Target for Fe4Co3Ni (Pmm2): volume per atom of 10.65 Å³, tolerance 0.02 Å³. The setting varied is biaxial strain in the (010) plane. Calculations use PBEsol in VASP. Only -1, 0, +1 and +2 % are open for calculation.

Starting at 0 %: 10.81 Å³.

As stretching a crystal usually gives it more volume, a value that is too high calls for a step toward −1 %. That run gives 10.66 Å³. This result is close enough to 10.65 Å³, and the search ends.